Calculations with G0W0@PBEsol in VASP 6.6.1 are made, one candidate after another, to find which of 13 crystals that contain calcium reaches a band gap of 3.239 eV within 0.200 eV. All structures used here were first relaxed with PBE. Each candidate is listed below with its mean atomic mass, a quantity already known:

```
candidate          structure  mean atomic mass (u)
CaO                rock salt                 28.04
Ca2HN                  P-3m1                 23.79
CaTiSO2                 P3m1                 30.40
Na2Ca2SbAs              P4mm                 53.80
Ca2NF                  P-3m1                 28.29
CaSnO3      cubic perovskite                 41.36
CaZrO3      cubic perovskite                 35.86
CaTiSeO2                P3m1                 39.78
CaMgH4                P2_1/m                 11.40
Ca2NCl                 P-3m1                 32.40
Ca2Li2SbAs              P4mm                 48.45
CaTiO3                  P4mm                 27.19
CaMgF4                P4/mmm                 23.40
```

The selection is guided by a trend found earlier for crystals that contain calcium: those with a higher mean atomic mass tend to have a smaller band gap.

CaSnO3 is calculated first and gives 2.956 eV. A lower mean atomic mass is called for, as the last value was too low. For CaTiSeO2, with a mean atomic mass of 39.78 u, the calculation gives 1.898 eV. The outcome for CaTiSeO2 departs from what the mean atomic mass would suggest, moving away from the target. With this in mind, the search is continued. Being too low, this result points to a crystal with a lower mean atomic mass. The choice falls on Ca2NCl (32.40 u), which yields 3.317 eV. Since this result is within the tolerance, the crystal in question is the one looked for.